# Matching a wanted minimum direct gap within crystals that contain gallium

The task is to find a minimum direct gap of 4.51 eV, within 0.20 eV, among 15 crystals that contain gallium. Candidates are calculated one at a time using PBE0 in VASP. Structures used here come from earlier relaxations with PBE. For every candidate, the mean atomic mass is known beforehand and given below.

| candidate | structure | mean atomic mass (u) |
|---|---|---|
| Y3Sc4GaN8 | Pm | 39.3 |
| GaAlN2 | P-4m2 | 31.2 |
| GaInAsP | Pmm2 | 72.6 |
| GaInSb2 | P3m1 | 107.0 |
| GaInSb2 | R3m | 107.0 |
| GaInN2 | P3m1 | 53.1 |
| AlGaInN3 | Cc | 42.3 |
| Ga3AsP2 | I-4m2 | 57.7 |
| Al3Ga2InN6 | P3m1 | 34.9 |
| AlGaB2N4 | Pm | 21.8 |
| GaInCu2O4 | P-3m1 | 47.0 |
| ScAlGaInS6 | R3 | 44.9 |
| GaInCu2O4 | Pnnm | 47.0 |
| Al2GaBN4 | Pm | 23.8 |
| AlGa2N3 | P-3m1 | 34.7 |

Earlier results for crystals that contain gallium show that those with a higher mean atomic mass mostly have a smaller minimum direct gap. This guides the choice of candidates.

First, GaInSb2 (R3m): the result is 0.28 eV. The value is short of the target, so we pick AlGaInN3, whose mean atomic mass is lower at 42.3 u. The calculation gives 3.43 eV. Since the value is below the target, we turn to Al2GaBN4, with a lower mean atomic mass of 23.8 u. It returns 5.61 eV. The straight line through the last two results reaches the target at a mean atomic mass of about 33.1 u. Next is AlGa2N3, whose mean atomic mass of 34.7 u is nearest, and the result is 4.53 eV. With this, the crystal that was looked for is found.